The task is to find out at which strain along [100] under uniaxial stress the transverse strain of ZnCd3S4 (Cm) equals -0.815 %, within 0.080 %, using calculations with MACE-MPA-0 in MACE. We can only run the calculations at the following settings: -2.4, -1.2, +1.2 and +2.4 %. Values in between are not available.

The calculation at -2.4 % comes first and gives 0.834 %. The current result is too high. We can use what we know, namely that a crystal that is stretched in one direction usually shrinks across it, to pick +1.2 % as the next setting. It gives -0.410 %. Following a straight line through the last two runs, the target should be at about +2.4 %. So we try +2.4 %, the nearest available setting, and get -0.819 %. We have hit the target of -0.815 % closely enough, so no more runs are needed. In total the search took three runs.